At what pressure is the mean nearest-neighbour distance of Cs4Au6S5 (P31m) equal to 2.6354 Å, within 0.0020 Å? We settle this with PET-MAD-S 1.6 calculations in UPET 0.3.1. Calculations can be done at 0, 0.5, 1 and 2 GPa and at no other settings.

At 1 GPa, the first result is 2.6255 Å. We are too low at the moment. Recall that pressure usually brings the atoms closer together. Following that, we try 0 GPa next, which gives 2.6457 Å. The last two runs, joined by a straight line, point to roughly 0.51 GPa. We take 0.5 GPa, the nearest option, which gives 2.6347 Å. That meets the target, so we stop after three runs.